# Selection by lattice parameter a among crystals of space group P4/mbm that contain tin

Among 10 crystals of space group P4/mbm that contain tin, a crystal with a lattice parameter a of 7.250 Å is sought, within a tolerance of 0.060 Å. Each candidate is calculated in turn, with PBE in VASP 6.6.1.

The following table gives the known mean atomic mass of each candidate.

| candidate | mean atomic mass (u) |
|---|---|
| Hf2Ni2Sn | 118.62 |
| Er2Fe2Sn | 112.98 |
| SnPbO3 | 74.78 |
| Sr2TiSnO6 | 43.78 |
| Sc2Au2Sn | 120.51 |
| Sc2Al2Sn | 52.52 |
| Sr2ZrSnO6 | 48.12 |
| Sr2HfSnO6 | 56.84 |
| Ga2Ni2Sn | 75.11 |
| Tb2Ni2Sn | 110.79 |

The choice is guided by a trend seen in earlier results for crystals of space group P4/mbm that contain tin: where the mean atomic mass is higher, the lattice parameter a is mostly larger as well. The search began with Tb2Ni2Sn. Its lattice parameter a came out as 7.384 Å. The value lies above the target. The next calculation was for Ga2Ni2Sn, which has a lower mean atomic mass (75.11 u), and the result was 7.257 Å. Ga2Ni2Sn gives 7.257 Å, which satisfies the target of 7.250 Å. This concludes the search, which required two runs.